We seek a crystal among 13 films with (110) faces that contain palladium with a surface energy of 1.421 J/m², within 0.050 J/m². The surface energy is computed for one candidate at a time. The calculations use PBEsol in GPAW.

The table gives the mean nearest-neighbour distance for each candidate. These values come from earlier calculations.

```
candidate,crystal structure,film,mean nearest-neighbour distance (Å)
LiMgPdSn(110),F-43m,4.5 Å,2.6877
LiInAgPd(110),F-43m,9.0 Å,2.7026
MnFeNiPd(110),P4mm,5.7 Å,2.4680
FeCoPd(110),I4mm,9.7 Å,2.4105
AlPd(110),CsCl type,6.5 Å,2.5890
NiPdSi2(110),P2_1/m,8.6 Å,2.2643
TiPdSi2(110),Pmc2_1,8.8 Å,2.4569
AuPd(110),P4/mmm,10.0 Å,2.7959
LiPd2Ge(110),Heusler,8.5 Å,2.5276
Zn2PdPt(110),Cmcm,10.4 Å,2.5649
Co3Pd(110),Pmmm,6.2 Å,2.4192
ScPdSb(110),half-Heusler,11.1 Å,2.6618
Li2GaPd(110),F-43m,12.8 Å,2.5529
```

We limit the rule to films with (110) faces that contain palladium. For these, earlier results show that a larger mean nearest-neighbour distance mostly means a lower surface energy. The next candidate is chosen accordingly.

The search begins with NiPdSi2(110). It gives 1.804 J/m². The value is too high. We choose FeCoPd(110), whose mean nearest-neighbour distance is larger, at 2.4105 Å. It returns 2.241 J/m². FeCoPd(110) breaks the rule of thumb. Its result moved away from the target. The mean nearest-neighbour distance does not settle the matter alone. We keep searching. Since the result lies above the target, a crystal with a larger mean nearest-neighbour distance is taken next: ScPdSb(110), at 2.6618 Å, which gives 1.407 J/m². This matches the target of 1.421 J/m². The crystal sought is found after three runs.